The search asks which of 14 crystals of four elements has a minimum direct gap of 0.89 eV, within 0.10 eV. The minimum direct gap is calculated with LDA in Quantum ESPRESSO 7.5, one candidate at a time.

The table below gives the mean atomic mass of each candidate, which was already known before the search began.

| candidate | structure | mean atomic mass (u) |
|---|---|---|
| Al2Ga2In3P7 | R3m | 53.9 |
| In2BAsP2 | Imm2 | 62.9 |
| HfTiSn2O6 | Fm-3m | 56.0 |
| YSc2In2N5 | R3m | 47.8 |
| ScInCu2O4 | C2/m | 43.9 |
| La2ScAlO6 | P4/mmm | 44.6 |
| TaPbNO2 | P4/mmm | 86.8 |
| AlGaIn4N6 | P3m1 | 53.3 |
| MgZrAl2O6 | P4/mmm | 26.5 |
| Zr2SiGeO8 | I-4m2 | 34.3 |
| AlGa2In3P6 | Cm | 58.1 |
| Ba2ZrTiO6 | Amm2 | 51.0 |
| GaBSbP | P3m1 | 58.3 |
| Sr3HfTi2O9 | P-3m1 | 45.4 |

The choice of candidates followed a trend seen in earlier results for crystals of four elements, where a higher mean atomic mass mostly comes with a smaller minimum direct gap.

1. The search begins with Zr2SiGeO8, and the calculation gives 5.03 eV.
2. The result is too high. A crystal with a higher mean atomic mass is chosen next, namely TaPbNO2, with 86.8 u, and the calculation gives 0.50 eV.
3. The result is too low. A crystal with a lower mean atomic mass is chosen next, namely In2BAsP2, with 62.9 u, and the calculation gives 0.63 eV.
4. That result is too low, so the next candidate is a crystal with a lower mean atomic mass: GaBSbP, whose mean atomic mass is 58.3 u. It gives 0.88 eV.

This crystal is the one that was looked for, and the search stopped here.